Calculations with r2SCAN+D4 in the unnamed code are run on one candidate at a time to find which of 12 selenium-doped crystals has a gap between filled and empty levels of 1.165 eV, within 0.100 eV. Earlier calculations give the change in volume per atom of each candidate, and these values are listed in the following table.

| candidate | crystal structure | defect | change in volume (%) |
|---|---|---|---|
| Mg2SiO4 | spinel | Se-doped, cell of 28 atoms | 8.066 |
| InN | wurtzite | Se-doped, cell of 48 atoms | 0.206 |
| In2S3 | R-3c | Se-doped, cell of 40 atoms | 0.712 |
| CaCu2S2 | P-3m1 | Se-doped, cell of 45 atoms | 0.774 |
| Ag3AsS4 | Pmn2_1 | Se-doped, cell of 32 atoms | 0.722 |
| ZnO | rock salt | Se-doped, cell of 54 atoms | 3.347 |
| Al4SbAs2P | P-42m | Se-doped, cell of 64 atoms | 0.265 |
| In3AsP2 | P3m1 | Se-doped, cell of 24 atoms | 2.306 |
| Zn2In2S5 | R3m | Se-doped, cell of 36 atoms | 0.637 |
| CuInS2 | I-42d | Se-doped, cell of 32 atoms | 2.491 |
| Ca2Ga2O5 | Ima2 | Se-doped, cell of 36 atoms | 9.020 |
| AlIn4As2P3 | R3m | Se-doped, cell of 30 atoms | 2.014 |

Since earlier results for selenium-doped crystals show that those with a larger change in volume per atom mostly also have a larger gap between filled and empty levels, the change in volume per atom served as a guide in choosing the next candidate. A first calculation, for Se-doped Zn2In2S5, returns 0.375 eV. Since the value lies below the target, the search moves to a larger change in volume per atom and takes Se-doped CuInS2 (2.491 %), which yields 0.000 eV. Contrary to the rule of thumb, Se-doped CuInS2 took the value further from the target. The change in volume per atom evidently does not decide the outcome by itself, and the search goes on. Since the value lies below the target, the search moves to a larger change in volume per atom and takes Se-doped Mg2SiO4 (8.066 %), which yields 2.971 eV. Being above the target, this calls for a smaller change in volume per atom. The next candidate is therefore Se-doped ZnO, whose change in volume per atom of 3.347 % leads to 1.202 eV. That result matches the target of 1.165 eV, so this crystal is the one that was sought.